The aim was to find the biaxial strain in the (001) plane at which the mean nearest-neighbour distance of Si5Sn2Pb (Pm) reached 2.473 Å, within 0.001 Å. This was done with SevenNet-0 calculations in SevenNet 0.13.0. Only the settings 0, +1.2, +2.4 and +3.6 % were available for the runs.

Starting at +3.6 %, the first result was 2.480 Å. At this stage the result was too high. It is known that stretching a crystal usually moves its atoms apart, so the search moved to +1.2 %. There the value was 2.473 Å. Since this fell within the tolerance, the search stopped after two runs.